For SiC (zinc blende), we look for the share of Si replaced by Ti that brings the lattice parameter a to 4.60 Å, allowing a deviation of 0.02 Å, and we do so by running PBEsol calculations in VASP 6.6.1. The calculations, however, can be carried out only at 0, 25, 50, 75 and 100 %, so any answer has to come from among these settings.

The first run, at 50 %, gives 4.53 Å. We are below the target and need a second point to see which way to go. At 100 % the calculation gives 4.69 Å. A straight line through the last two runs reaches the target at about 72 %. The nearest available setting is 75 %, which gives 4.61 Å. This meets the target of 4.60 Å within the tolerance, which brings the search to an end.

The table below collects all of the runs just described, listed in the order in which they were carried out.

```
share replaced (%)  a (Å)
50                   4.53
100                  4.69
75                   4.61
```